Problem: which of 9 crystals of three elements has a band gap of 6.615 eV, within 0.200 eV? The band gap is calculated with HSE06 in VASP, one candidate at a time.

Known volumes per atom of the candidates, from earlier calculations, are listed below.

| candidate | structure | volume per atom (Å³) |
|---|---|---|
| VAuO3 | R-3 | 12.293 |
| ZrSiO4 | I4_1/amd | 10.887 |
| Ga4Te5Se | P1 | 31.179 |
| CuBiO2 | R-3m | 17.194 |
| Pb2SeS | R-3m | 27.923 |
| CdPbP2 | I-42d | 26.824 |
| ZnBeS2 | I-42d | 16.856 |
| AlBiO3 | R-3c | 10.670 |
| Ga3InAs4 | Pm-3m | 20.045 |

Since earlier results for crystals of three elements mostly pair a larger volume per atom with a smaller band gap, this trend directs the search.

First comes Ga3InAs4. Its band gap is 0.000 eV. Too low. Next is ZrSiO4, chosen for its smaller volume per atom of 10.887 Å³, and it gives 6.519 eV. This is the crystal that was looked for, so the search ends here.